Suppose we want the strain normal to the plane of GaAs (zinc blende) to be 0.523 %, within 0.100 %. At which biaxial strain in the (110) plane does this happen? We find out through calculations with GFN1-xTB, run in tblite. Only -1.5, -0.75, +0.75 and +1.5 % are available as settings for the runs, and any answer must be chosen from among them.

The first run is made at +0.75 % and gives a value of -0.498 %.

Since the result so far is too low and since a crystal that is stretched in a plane usually gets thinner across it, the sensible next step is -1.5 %. Running it gives 1.093 %.

If we draw a straight line through the two most recent results, it meets the target near -0.69 %. We therefore run at -0.75 %, the closest available setting, and get 0.557 %.

The result lies within the tolerance, which means the search is finished. Reaching 0.523 % took three runs.